Suppose a maximum gap near the Fermi level of 1.084 eV is required, within 0.100 eV. Which of 13 aluminium-doped crystals that contain oxygen provides it? We calculate candidates one at a time, using VASP 6.6.1 with r2SCAN.

From earlier calculations we already have the change in volume per atom for every candidate:

```
candidate   crystal structure                                                              defect  change in volume (%)
CdO                  wurtzite  Al-doped, −1% biaxial strain in the (0001) plane, cell of 36 atoms                -1.992
LiTaO3                    R3c                                          Al-doped, cell of 40 atoms                -1.239
Bi2SeO2                I4/mmm                                          Al-doped, cell of 25 atoms                -0.746
ScZnInO4                  R3m                                          Al-doped, cell of 28 atoms                -0.181
Pb3O4                    Pbam                                          Al-doped, cell of 28 atoms                -4.992
SnSe2O6                  Pa-3                                          Al-doped, cell of 36 atoms                -3.409
Ba2ZnGe2O7            P-42_1m                                          Al-doped, cell of 24 atoms                -0.451
MgZn2O3                    R3                                          Al-doped, cell of 24 atoms                 0.090
Mg3ZnO4                 Pm-3m                                          Al-doped, cell of 32 atoms                 0.797
Mg4ZnO5                  C2/m                                          Al-doped, cell of 30 atoms                 1.425
MgO                 rock salt                                          Al-doped, cell of 54 atoms                 1.099
SrSnO3                    R-3                                          Al-doped, cell of 30 atoms                -2.360
InCuO2                   R-3m                                          Al-doped, cell of 28 atoms                -4.389
```

For aluminium-doped crystals that contain oxygen, a larger change in volume per atom mostly goes with a larger maximum gap near the Fermi level, as earlier results show. We use this to choose.

We begin with Al-doped Mg3ZnO4 and obtain 2.703 eV. To bring the value down, Al-doped LiTaO3 is calculated (change in volume per atom -1.239 %, smaller): 2.996 eV. For Al-doped LiTaO3, the outcome runs against the tendency, so change in volume per atom does not account for everything. The search goes on. To bring the value down, Al-doped SnSe2O6 is calculated (change in volume per atom -3.409 %, smaller): 3.797 eV. Against the rule of thumb, the result for Al-doped SnSe2O6 moved away from the target, so change in volume per atom is not all that counts. The search continues. To bring the result down, the search picks a crystal with a smaller change in volume per atom: Al-doped Pb3O4 (-4.992 %). It gives 1.027 eV. That result matches the target of 1.084 eV, and the search stops after four runs.